## Search among indium vacancies in crystals that contain phosphorus for a target defect formation energy

We searched 12 indium vacancies in crystals that contain phosphorus for one with a defect formation energy of 2.38 eV (within 0.07 eV). Candidates were calculated one after another with PET-OMat-S in UPET.

Values of outward shift of the neighbours for all candidates were available from earlier calculations:

| candidate | crystal structure | defect | mean outward shift of neighbours (Å) |
|---|---|---|---|
| In4AsP3 | R3m | In vacancy (site 3 of 4), +1% biaxial strain in the (0001) plane, cell of 31 atoms | -0.18 |
| AlIn2SbP2 | Imm2 | In vacancy (next to 4 P), cell of 29 atoms | -0.20 |
| GaInP2 | P3m1 | In vacancy, cell of 35 atoms | -0.28 |
| AlInB2P4 | R3m | In vacancy, cell of 31 atoms | -0.52 |
| In3SbAsP | Cm | In vacancy (next to 2 As, 1 P and 1 Sb), cell of 35 atoms | -0.35 |
| GaInAsP | P3m1 | In vacancy, cell of 35 atoms | -0.42 |
| In2AsP | P-4m2 | In vacancy, cell of 31 atoms | -0.28 |
| In2SbP | P3m1 | In vacancy (next to 1 P and 3 Sb), cell of 35 atoms | -0.49 |
| Al2GaIn2P5 | R3m | In vacancy (site 2 of 2), cell of 29 atoms | -0.25 |
| In3SbP2 | P3m1 | In vacancy (next to 3 P and 1 Sb), +2% biaxial strain in the (0001) plane, cell of 23 atoms | -0.68 |
| Ga2In5P7 | Imm2 | In vacancy (site 3 of 3), cell of 27 atoms | -0.48 |
| In5Sb2AsP2 | R3m | In vacancy (next to 1 P and 3 Sb), cell of 29 atoms | -0.54 |

The choice followed earlier results for indium vacancies in crystals that contain phosphorus, in which a larger outward shift of the neighbours was mostly accompanied by a higher defect formation energy. For the In vacancy in In2SbP, the first candidate, the result was 1.83 eV. This was too low, so a crystal with a larger outward shift of the neighbours came next: the In vacancy in GaInAsP, whose outward shift of the neighbours is -0.42 Å. It gave 2.41 eV. This was the crystal we were looking for, so the search ended after two runs.